Which share of As replaced by P brings the lattice parameter a of GaAlAs2 (Pmc2_1) to 3.910 Å, within 0.008 Å, was established by successive WC calculations with SIESTA 5.4.2. Only the settings 0, 25, 50, 75 and 100 % can be examined, as the runs are restricted to these values.

The first calculation, at 25 %, gives 3.991 Å. This is too high, and a single run does not show in which direction to move, so a second calculation is made at 0 %. It gives 4.031 Å. A straight line through the last two results reaches the target at about 76 %. The nearest available setting is 75 %, which gives 3.912 Å. This lies within the tolerance, and the search ended there.